The strain normal to the plane of Cr3Ge (Pm-3n) should come to −1.172 % (tolerance 0.100 %). The biaxial strain in the (001) plane is varied, and each setting is calculated with PBE in GPAW. We can set up runs at -2, -1, +1 and +2 % and at no other setting.

Starting at +1 %, the calculation gives −0.587 %. So far the value is too high. Known from physics: a crystal that is stretched in a plane usually gets thinner across it. Next run uses +2 % and gives −1.150 %. Target reached, and the search ends after two runs.